Looking among crystals that contain antimony for a given band gap

Target: a band gap of 0.290 eV (tolerance 0.006 eV) among 8 crystals that contain antimony. I run LDA in GPAW with local orbitals on one candidate after another. The geometries come from an earlier relaxation with r2SCAN+rVV10.

The mean atomic mass of each candidate, known before the search:

| candidate | mean atomic mass (u) |
|---|---|
| ScGe2SbTe5 (P3m1) | 105.55 |
| Ge2Sb2Se5 (P-3m1) | 87.07 |
| SnSb2TeSe3 (P1) | 103.82 |
| Al3GaSbN3 (P3m1) | 39.31 |
| Sn3Sb6Te7Se5 (P1) | 113.08 |
| SnSb2Te4 (C2/m) | 124.66 |
| Sn3Sb6Te11Se (Cm) | 122.35 |
| GeBiSbTe4 (Pm) | 130.54 |

Among crystals that contain antimony, a higher mean atomic mass has mostly gone with a larger band gap in earlier results, so I let the mean atomic mass guide my choice.

I start with Sn3Sb6Te11Se: 0.276 eV. Too low, so next a crystal with a higher mean atomic mass: SnSb2Te4, at 124.66 u. It gives 0.228 eV. The result for SnSb2Te4 moved away from the target, against the rule of thumb, so mean atomic mass is not all that counts. I carry on. Since the value is too low, I pick GeBiSbTe4, whose mean atomic mass is higher at 130.54 u. Result: 0.292 eV. This crystal meets the target of 0.290 eV, and the search is over.